Aim: find the pressure at which the mean nearest-neighbour distance of Sr2TiSnO6 (P4/mmm) reaches 2.0806 Å, within 0.0030 Å. Calculations with rigid-ion Morse in LAMMPS answer this. The available settings are 0, 4, 8 and 16 GPa. No other setting can be run.

Start at 4 GPa. The run gives 2.1202 Å. The value is too high. We know that pressure usually brings the atoms closer together. So we move to 8 GPa. The result is 2.1053 Å. A linear estimate from the last two runs gives about 14.6 GPa. The run is made at 16 GPa, the nearest setting. Result: 2.0793 Å. This is within the tolerance. The search ends.